# Search over share of Pt replaced by Au for a target lattice parameter a of TiPt8 (I4/mmm)

The question addressed is at which share of Pt replaced by Au the lattice parameter a of TiPt8 (I4/mmm) reaches 8.351 Å, within 0.002 Å. This is answered by HSE06 calculations in the unnamed plane-wave code. The runs are limited to 0, 4.17, 6.25 and 12.5 %, and no other settings can be calculated.

A first run was made at 12.5 %, giving 8.371 Å. The first run used an extreme setting and gave too high a value. The search can therefore proceed in one direction only, and 4.17 % is selected next. The result is 8.350 Å. The value is accepted, since it falls within the tolerance of the target. The search ends after two runs. The setting that would give exactly 8.351 Å is estimated at about 4.57 % by interpolation between the runs.